**Worked exercise: setting the minimum direct gap of AsI3 (R-3) through the pressure**

Task: find the pressure that gave AsI3 (R-3) a minimum direct gap of 1.87 eV, to within 0.01 eV. The calculations were done with rev-vdW-DF2 in VASP 6.6.1. The available settings were 0, 0.5, 1 and 1.5 GPa, and no calculations were made between or beyond them.

The search started with a run at 0 GPa, which gave 1.96 eV. With the first run at the end of the available range and its result too high, every remaining candidate lay on one side. We took 1 GPa next and obtained 1.87 eV. With the result inside the tolerance around the target of 1.87 eV, the search finished after two runs.